The question here is at which strain along [11-20] under uniaxial stress the uniaxial stress of Al2Te3 (P-3m1) reaches −0.898 GPa, within 0.200 GPa. It is answered with PBE+D3(BJ) calculations in VASP. For this question the available runs cover -2.4, -1.2, +1.2 and +2.4 % only.

A first calculation at +1.2 % returns 0.833 GPa. Given that more stretching needs more tensile stress, a result that is too high calls for a move toward −2.4 %. The run there gives −1.620 GPa. A straight line through the last two runs reaches the target at about −1.3 %. The nearest available setting is −1.2 %, which gives −0.856 GPa. The result lies within the allowed deviation from the target, so the search ends after three runs.